Search for a target minimum direct gap among crystals of space group P-1 that contain fluorine

This section searches 12 crystals of space group P-1 that contain fluorine for a crystal with a minimum direct gap of 2.50 eV, allowing a deviation of 0.06 eV. Calculations with r2SCAN+D3(BJ) in the unnamed plane-wave code are carried out for one candidate after another.

Values of the formation energy for the candidates are known from earlier calculations and are collected below.

| candidate | formation energy (eV/atom) |
|---|---|
| H7C14N2F | -0.045 |
| AsH2C8SF3 | -0.315 |
| SnAs2H22C16Br6F2 | -0.305 |
| PH2C8OF3 | -0.426 |
| PH2C8SF3 | -0.349 |
| C4S3F4 | -0.527 |
| PH2SeC8F3 | -0.304 |
| SnH22C16Br6N2F2 | -0.380 |
| HgH4C3NF2 | -0.518 |
| PbH22C16Br6N2F2 | -0.355 |
| TeH2C10O2F4 | -0.427 |
| PTeH2C8F3 | -0.265 |

The choice is guided by earlier results for crystals of space group P-1 that contain fluorine, in which a higher formation energy was mostly accompanied by a smaller minimum direct gap.

The search begins with SnAs2H22C16Br6F2, and the calculation gives 2.34 eV.

The result lies below the target, so the search turns to PH2C8SF3, whose formation energy of -0.349 eV/atom is lower. Its calculated value is 1.85 eV.

The result for PH2C8SF3 moved away from the target, against the rule of thumb, so the formation energy is not the only factor that matters. The search continues. Since the result is below the target, a crystal with a lower formation energy is chosen next. This is TeH2C10O2F4, whose formation energy is -0.427 eV/atom, and its result is 2.90 eV.

The last two results, joined by a straight line, indicate a formation energy of about -0.397 eV/atom. The next candidate is therefore SnH22C16Br6N2F2, whose formation energy of -0.380 eV/atom is closest, and the calculation gives 2.51 eV.

This crystal meets the target of 2.50 eV within the tolerance, and the search ends after four runs.